We want a crystal with a band gap of 1.74 eV, give or take 0.10 eV, from a set of 13 crystals that contain gallium. Each candidate gets its own TPSS calculation in VASP 6.6.1. All structures had been relaxed with PBEsol before these calculations.

The mean atomic mass of each candidate is known in advance and listed here.

\begin{tabular}{lr}
\hline
candidate & mean atomic mass (u) \\
\hline
AlGaP2O8 (C2) & 23.89 \\
GaAlAs2 (Cm) & 61.64 \\
GaInP2 (R3m) & 61.62 \\
GaInBiP (Pmm2) & 106.12 \\
LaYGa2S6 (P4/mmm) & 55.96 \\
Sc2AlGaO6 (P-6m2) & 28.26 \\
Al5GaP6 (P3m1) & 32.54 \\
AlGa2SbP2 (I-4m2) & 58.36 \\
ScGaGeSe4 (I-4m2) & 71.88 \\
AlGa3O6 (Cm) & 33.21 \\
Al2GaIn2P5 (Cm) & 50.82 \\
GaB2Sb2As (Imm2) & 68.30 \\
Ga2B3P5 (Imm2) & 32.67 \\
\hline
\end{tabular}

Among crystals that contain gallium, a higher mean atomic mass has mostly gone with a smaller band gap in earlier results. That guides the choice here. The search opens with GaInBiP, whose band gap is 0.00 eV. The result is too low. We move to GaB2Sb2As, whose mean atomic mass is lower at 68.30 u, and get 0.34 eV. That is below the target. A crystal with a lower mean atomic mass should help, so LaYGa2S6 (55.96 u) is next, giving 0.00 eV. Against the rule of thumb, LaYGa2S6 ends up further from the target. The mean atomic mass is not the only thing that matters here. Since the result is too low, we turn to Al5GaP6, which has a lower mean atomic mass (32.54 u). It gives 1.81 eV. That matches 1.74 eV within the tolerance, so this is our crystal.